# Finding the strain along [0001] under uniaxial stress that gives Al2O3 (R3m) a chosen band gap

At which strain along [0001] under uniaxial stress does the band gap of Al2O3 (R3m) reach 6.320 eV within 0.005 eV? Determined by calculations with G0W0@PBE in VASP. Before these calculations, all structures were relaxed with PBE. Of all settings, only 0, +0.8, +1.6 and +2.4 % can be used for runs.

At 0 %: 6.359 eV. The first run used the extreme setting, and its value was too high, so only settings on one side remain. Next is +0.8 %, giving 6.338 eV. A straight line through the last two results points to about +1.49 %. The nearest setting, +1.6 %, gives 6.311 eV. Between +0.8 % and +1.6 % the result passes 6.320 eV, but neither setting is close enough. Best available: +1.6 %, 6.311 eV. Estimated crossing by linear interpolation: about +1.33 %.